Among 9 crystals that contain niobium, one with a band gap of 1.6 eV within 0.1 eV is the goal. We compute the band gap candidate by candidate with G0W0@LDA in ABINIT. All calculations start from structures that r2SCAN had already relaxed.

We already know the mean atomic mass of every candidate and list it below.

```
candidate         structure  mean atomic mass (u)
KNbSe3                  R3m                    74
YNbO4                 P-4m2                    41
KNbO3                   R3m                    36
YNbO4                  Cmmm                    41
NaNbO3     cubic perovskite                    33
ScNbO4                P-4m2                    34
NbFeBi         half-Heusler                   119
KNbS3                   R3m                    46
NbFeSb         half-Heusler                    90
```

For crystals that contain niobium, earlier results link a higher mean atomic mass to a smaller band gap in most cases, and the search relies on this link. We begin with KNbSe3 and obtain 0.8 eV. Too low, so we pick a crystal with a lower mean atomic mass. The choice is KNbS3, at 46 u, which gives 1.6 eV. The search therefore ends with this crystal, after two runs.